**A search over pressure for a chosen volume per atom of WSi2 (I4/mmm)**

Calculations with PBEsol in GPAW were used to determine at which pressure the volume per atom of WSi2 (I4/mmm) came to 13.131 Å³, within 0.030 Å³. Runs could be performed only at 0, 2.5, 5 and 10 GPa.

The search began at 0 GPa, which gave 13.412 Å³. At this stage the result was too high. It is known that pressure lowers the volume per atom, so the search moved to 5 GPa. There the value was 13.138 Å³. This met the target within the tolerance, which concluded the search.